## Finding the biaxial strain in the (10-10) plane that gives SrBi2O6 (P-31m) a target density

For SrBi2O6 (P-31m), we look for the biaxial strain in the (10-10) plane giving a density of 6.94 g/cm³, accepting results within 0.02 g/cm³. The calculations use r2SCAN+SOC in the unnamed code. No intermediate settings are available, as runs are limited to 0, +1.5, +3 and +4.5 %.

The search begins with a run at +1.5 %. The result is 6.80 g/cm³. Because stretching a crystal usually lowers its density and the current value is too low, the workflow selects 0 % as the next setting. It returns 6.93 g/cm³. That is within the tolerance of the target value, and no further runs are needed.